Which of 10 crystals that contain nitrogen has a transverse speed of sound of 3.512 km/s, within 0.090 km/s? The transverse speed of sound is calculated with PET-OMAD-S in UPET 0.3.1, one candidate at a time. For each candidate, the volume per atom is available from earlier calculations, as listed here.

```
candidate          volume per atom (Å³)
BaMg2N2 (P2/m)                     18.0
YAl2GaN4 (C2/m)                    10.1
YGa4InN6 (Cm)                      13.0
MgZr2IN3 (P4/mmm)                  15.1
Ga2In4As3N3 (Cm)                   19.5
LaIn2N3 (P-3m1)                    14.2
Hf5C2N3 (R-3m)                     11.7
Sc6AlGaN8 (C2)                     10.6
Ti2VCN2 (P-3m1)                     9.2
Nb3V2CN4 (Immm)                     9.8
```

Since earlier results for crystals that contain nitrogen show the transverse speed of sound mostly falling as the volume per atom rises, we choose candidates with this in mind. For the first candidate, Ga2In4As3N3, we obtain a transverse speed of sound of 2.211 km/s. We are below the target, so we move to MgZr2IN3, with a smaller volume per atom of 15.1 Å³. Its result is 3.172 km/s. Drawing a straight line through the last two points, we expect the target near a volume per atom of 13.5 Å³. The closest remaining candidate is YGa4InN6, at 13.0 Å³, which yields 3.237 km/s. This is too low, so we turn to a crystal with a smaller volume per atom: Hf5C2N3, with 11.7 Å³. It gives 3.503 km/s. This crystal meets the requirement, and we stop here after four runs.